To find the biaxial strain in the (001) plane at which MgZn3O4 (I-42m) has a volume per atom of 11.87 Å³ (within 0.01 Å³), I ran PBEsol calculations in Quantum ESPRESSO 7.5. Calculations can only be done at -1.5, 0, +1.5 and +3 %.

I started at 0 %, which gives 11.80 Å³. So far the value is too low. The next setting follows from the fact that stretching a crystal usually gives it more volume, which points to +1.5 %. Its result is 11.86 Å³. The value is acceptably close to 11.87 Å³, so no further runs are needed.